At which strain along [100] under uniaxial stress does CoNiPt2 (Cm) have a density of 16.334 g/cm³, to within 0.004 g/cm³? We address this with PBEsol calculations in GPAW. Runs were possible only at the settings -1.5, -1, -0.5 and 0 %.

At 0 %, the calculation yields 16.275 g/cm³. The value obtained so far is too low. Since stretching a crystal usually lowers its density, the search moves to -0.5 %. This run gives 16.304 g/cm³. A straight line through the last two runs reaches the target at about -1.02 %. The nearest available setting is -1 %. It gives 16.332 g/cm³. This is close enough to the target value of 16.334 g/cm³. The search therefore ends.

Each run mentioned so far appears in the table below. Rows follow the order in which the runs were made.

```json
[
  {"strain (%)": 0, "density (g/cm³)": 16.275},
  {"strain (%)": -0.5, "density (g/cm³)": 16.304},
  {"strain (%)": -1, "density (g/cm³)": 16.332}
]
```